For Sr2ZnMoO6 (Fm-3m), the question is which biaxial strain in the (110) plane yields a band gap of 4.76 eV, within 0.01 eV. The answer is sought through PBE0@PBE calculations performed with GPAW 26.7.0. The crystal structures had been relaxed beforehand with PBEsol. Only the settings 0, +0.75, +1.5 and +2.25 % are accessible to the calculations.

Starting at +0.75 %, the value obtained is 4.73 eV. Being too low, the result calls for a second run to establish the direction. At 0 %, the value is 4.76 eV. The value is sufficiently close to the target of 4.76 eV, and the search is complete after two runs.